### Matching the minimum direct gap of AlB3P4 (P-43m) to a goal through the strain along [111] under uniaxial stress

At what strain along [111] under uniaxial stress does the minimum direct gap of AlB3P4 (P-43m) come to 0.87 eV, within 0.02 eV? Calculations with LDA in FLEUR MaX-R8.1 answer this. The available settings are limited to 0, +1.5, +3 and +4.5 %.

The first calculation is done at +1.5 %. It comes out at 0.75 eV. Too low so far. To see which way the value moves, we make a second run at +3 %, which gives 0.62 eV. A straight line through the last two runs reaches the target at about +0.1 %. The nearest setting available is 0 %, which gives 0.86 eV. The result is close enough to the target, so we are done after three runs.